The target is a volume per atom of 10.60 Å³ for Nb3CN2 (Pmmn), with an accepted deviation of 0.02 Å³. The required biaxial strain in the (001) plane is found from a series of PET-OMAD-S calculations in UPET 0.3.1. The available settings are limited to -3, -2, -1 and 0 %, and no runs are possible at other values.

The first run is made at −2 % and gives 10.49 Å³. The value obtained so far is too low. Since stretching a crystal usually gives it more volume, the next run is made with 0 %, which gives 10.72 Å³. A linear estimate places the target at about −1.0 %. Since −1 % is the nearest setting available, the next run is made there, with a result of 10.60 Å³. This result is accepted as within the tolerance, and the search is concluded.